Find the biaxial strain in the (100) plane for which the mean nearest-neighbour distance of HfTiN (Cmmm) is 2.111 Å, to within 0.001 Å. The mean nearest-neighbour distance comes from PBEsol calculations in VASP 6.6.1. The available settings are -3, -2, -1 and 0 %. There are no runs at any other setting.

Starting point: 0 %, which gives 2.118 Å. We know that stretching a crystal usually moves its atoms apart. With the current value too high, that points to −1 %, and the run there gives 2.111 Å. That is within the tolerance, so the search stops here.